Calculations with r2SCAN in VASP 6.6.1 are used to find the pressure at which GeSb2Te3Se (Imm2) has a mean nearest-neighbour distance of 2.764 Å, within 0.001 Å. The set of permitted settings is limited to 0, 1, 2 and 3 GPa.

A first calculation at 0 GPa gives 2.773 Å. The current value is too high. Since pressure usually brings the atoms closer together, the next run uses 2 GPa, which gives 2.761 Å. Since the runs at 0 GPa and 2 GPa bracket the target, the next run is placed at 1 GPa. The result is 2.768 Å. Between 1 GPa and 2 GPa the result passes the target of 2.764 Å, but both values stay outside the tolerance and no further setting is available. The best result is 2.761 Å, at 2 GPa. A straight line through the two results reaches the target at about 1.6 GPa.